Candidates are taken from 12 crystals of space group I-42d and calculated one by one with VASP 6.6.1 at the HSE06 level, until one has a band gap within 0.100 eV of 3.893 eV. The mean nearest-neighbour distance of each candidate is known from earlier calculations:

```
candidate  mean nearest-neighbour distance (Å)
CdPbP2                                   2.588
MgZnSe2                                  2.499
MgGeAs2                                  2.480
ZnGeSb2                                  2.647
Zn2GeO4                                  1.818
MgHgTe2                                  2.807
LiGaS2                                   2.320
ZnBeS2                                   2.171
ZnSnAs2                                  2.516
Zn2SiO4                                  1.732
Cd2TeS                                   2.634
ZnP2C                                    1.819
```

Among crystals of space group I-42d, a larger mean nearest-neighbour distance has mostly gone with a smaller band gap in earlier results, and the search uses this.

The first candidate is ZnGeSb2. Its band gap is 0.489 eV. This is too low, so a crystal with a smaller mean nearest-neighbour distance is next: Zn2GeO4, with 1.818 Å. It gives 3.856 eV. The crystal sought has been found, after two runs.